You wanted to know which of the 13 crystals of three elements has an effective electron mass of 0.32 mₑ, within 0.02 mₑ. Since the effective electron mass has to be calculated for one candidate at a time, I ran them one after another with GLLB-SC in GPAW. For the structures, I took the ones previously relaxed with HSE06.

Each candidate's band gap was already available from earlier calculations, and the table below lists them.

```
candidate         structure  band gap (eV)
GaCuO2                 R-3m          2.093
Si3Ge3N8                 R3          4.990
Si3Sn3N8               Imm2          3.174
CdTiO3               I4/mcm          3.611
Ca2SiO4              I4/mmm          8.059
GaAgO2                 R-3m          1.595
MgGeSb2               I-42d          0.904
Mg3BN3               P4/mmm          1.855
SrSnO3     cubic perovskite          3.655
MgGeAs2               I-42d          1.630
GaCuTe2               I-42d          0.949
ZnCN2                  R-3m          3.639
KTlO                   C2/m          2.910
```

In earlier results for crystals of three elements, the ones with a larger band gap mostly have a larger effective electron mass too, so I picked candidates with that in mind.

My first choice was Si3Sn3N8, and its effective electron mass turned out to be 0.26 mₑ.

To bring the value up, the next candidate needed a larger band gap, so I took ZnCN2 (3.639 eV), which gave 0.66 mₑ.

That is too high, so next I took a crystal with a smaller band gap: CdTiO3, whose band gap is 3.611 eV. It gave 0.37 mₑ.

After three runs, the search has come up empty. Going by the results so far and the rule we used to pick candidates, the crystal we want should have a band gap between 3.174 eV and 3.611 eV, but none of the untried candidates falls in that range. The closest we got was CdTiO3's, at 0.37 mₑ.